The task is to find, among 13 crystals of space group R-3m that contain nitrogen, a crystal whose Fermi velocity is 3.823 ×10⁵ m/s, allowing a deviation of 0.200 ×10⁵ m/s. We calculate the candidates one after another with PBE in VASP. Before we begin, it is helpful to see the mean nearest-neighbour distance of each candidate. The values in the table come from earlier calculations.

<table>
<tr><th>candidate</th><th>mean nearest-neighbour distance (Å)</th></tr>
<tr><td>V2N</td><td>2.00</td></tr>
<tr><td>CrMoN2</td><td>2.10</td></tr>
<tr><td>HfNbN2</td><td>2.23</td></tr>
<tr><td>Hf2CN</td><td>2.29</td></tr>
<tr><td>In2TeN</td><td>2.65</td></tr>
<tr><td>Sn2PN</td><td>2.57</td></tr>
<tr><td>Ca2N</td><td>2.43</td></tr>
<tr><td>VFeN2</td><td>2.02</td></tr>
<tr><td>ZrTiN2</td><td>2.19</td></tr>
<tr><td>Nb2NO</td><td>2.20</td></tr>
<tr><td>W2N</td><td>2.18</td></tr>
<tr><td>Ti2N</td><td>2.08</td></tr>
<tr><td>RuMoN2</td><td>2.15</td></tr>
</table>

It helps to know a trend seen in earlier results for crystals of space group R-3m that contain nitrogen: a larger mean nearest-neighbour distance usually comes with a higher Fermi velocity. We rely on this trend when picking candidates.

A first calculation is made for ZrTiN2. The result is 6.558 ×10⁵ m/s.

Because this is too high, the next run is for V2N, a crystal with a smaller mean nearest-neighbour distance (2.00 Å). It yields 2.906 ×10⁵ m/s.

Assuming a straight line through the two most recent points, the target should correspond to a mean nearest-neighbour distance of about 2.05 Å. We therefore calculate VFeN2, whose mean nearest-neighbour distance of 2.02 Å is closest, and obtain 2.510 ×10⁵ m/s.

Against our expectation, VFeN2 takes us further from the target. Evidently the mean nearest-neighbour distance does not determine the result on its own. Since the value is too low, the next candidate should have a larger mean nearest-neighbour distance. We take RuMoN2 (2.15 Å) and find 4.548 ×10⁵ m/s.

From a straight line through the last two results we estimate a mean nearest-neighbour distance of about 2.10 Å. The best match among the remaining crystals is CrMoN2 (2.10 Å), for which we find 3.887 ×10⁵ m/s.

The value of 3.887 ×10⁵ m/s for CrMoN2 lies within the tolerance, so no further candidates need to be calculated. The search took five runs.